Picking one of the crystals that contain beryllium by its density of states near the Fermi level

Goal: a density of states near the Fermi level of 0.681 states/eV per atom, within 0.020 states/eV per atom, among 9 crystals that contain beryllium. Method: PBEsol in ABINIT, applied to one candidate after another.

For each candidate, earlier calculations provide the mean nearest-neighbour distance. These values are collected below.

```
candidate	structure	mean nearest-neighbour distance (Å)
Be2HgP2	P-3m1	2.314
BePd	CsCl type	2.423
Ta2Be	I4/mcm	2.509
BeCuSn2As4	I-4	2.358
Be2Ge	antifluorite	2.309
Be2PbP2	P-3m1	2.370
Be2Si	antifluorite	2.278
BeSn2PbAs4	I-4	2.438
VBeFe2	Heusler	2.352
```

For crystals that contain beryllium, mean nearest-neighbour distance and density of states near the Fermi level tend to rise together. A larger mean nearest-neighbour distance mostly means a higher density of states near the Fermi level. This trend steers the search.

The search begins with BePd, which gives 0.401 states/eV per atom.

We are below the target. We pick a crystal with a larger mean nearest-neighbour distance. That is Ta2Be, with 2.509 Å, and it gives 0.681 states/eV per atom.

This is the crystal we wanted. No further candidates are needed.